# Finding the share of P replaced by As that gives AlP (zinc blende) the wanted volume per atom

At which share of P replaced by As does the volume per atom of AlP (zinc blende) come to 21.02 Å³, within 0.10 Å³? Calculations with PBEsol in Quantum ESPRESSO answer this. You may choose from 0, 25, 50, 75 and 100 %, and no other settings are possible.

The search begins at 0 %, which gives 20.43 Å³.

Since the starting setting was an extreme one and its result came out too low, the search can only move in one direction. Trying 25 % gives 21.02 Å³.

With this, the result is within the tolerance and we stop after two runs.